The question for CsMgCl3 (R-3m) is this: at which share of Cl replaced by Br does its formation energy come to -1.80 eV/atom, within 0.01 eV/atom? Calculations with PBEsol in VASP will tell us. We should keep in mind that runs are possible only at 0, 11.1, 55.6, 77.8 and 100 %.

Starting at 55.6 %, we obtain -1.90 eV/atom. That lies below the target. With only one run we do not yet know which way to move, so we add a run at 0 %, which yields -2.03 eV/atom. A linear estimate from the last two runs places the target near 98 %. The nearest setting we can use is 100 %, and there the calculation gives -1.80 eV/atom. This meets the target of -1.80 eV/atom within the tolerance, which brings the search to an end.